## Search among crystals that contain oxygen for a specified minimum direct gap

A minimum direct gap of 3.651 eV, within 0.200 eV, was sought among 11 crystals that contain oxygen by calculating one candidate at a time with PBEsol+D3(BJ) in GPAW. The crystal structures had previously been relaxed with PBEsol.

For all candidates, the mean atomic mass is known in advance, as listed below.

```
candidate	structure	mean atomic mass (u)
Ag3BiO3	R3c	82.9
SiO2	P3_221	20.0
Ge3SnO8	P2	38.7
Cd2As2O7	C2/m	44.2
AlHO2	Pnma	15.0
KAlSiO4	P6_3	22.6
NaNO3	R-3c	17.0
HgSO4	Pmn2_1	49.4
Mg2SiSnO6	R3	29.1
CdCO3	R-3c	34.5
AlInO3	R32	38.0
```

In the search, use was made of the tendency, seen in earlier results for crystals that contain oxygen, of a higher mean atomic mass to go mostly with a smaller minimum direct gap.

The search was begun with Ag3BiO3, for which 1.641 eV was obtained. This result is too low, so a candidate with a lower mean atomic mass was taken next: Cd2As2O7, with a mean atomic mass of 44.2 u. It gave 1.956 eV. Too low a result led to the choice of a crystal with a lower mean atomic mass, namely KAlSiO4 (22.6 u), which yielded 4.639 eV. According to a linear estimate, a mean atomic mass of about 30.6 u is required. The nearest candidate left is Mg2SiSnO6, at 29.1 u, which gave 3.624 eV. The calculation for Mg2SiSnO6 gave 3.624 eV, which satisfies the target of 3.651 eV, after four runs in total.